We look for the strain along [110] under uniaxial stress at which CaF2 (fluorite) has a transverse strain of -0.590 %. A difference of 0.060 % is allowed. The runs use r2SCAN+D4 in the unnamed plane-wave code. The available settings are -2, -1, +1 and +2 %. Runs at any other setting are not possible.

The first setting is +1 %. It gives -0.301 %. With the value too high, and knowing that a crystal that is stretched in one direction usually shrinks across it, we choose +2 %. This run gives -0.590 %. The result lies within the tolerance of the target value. We stop.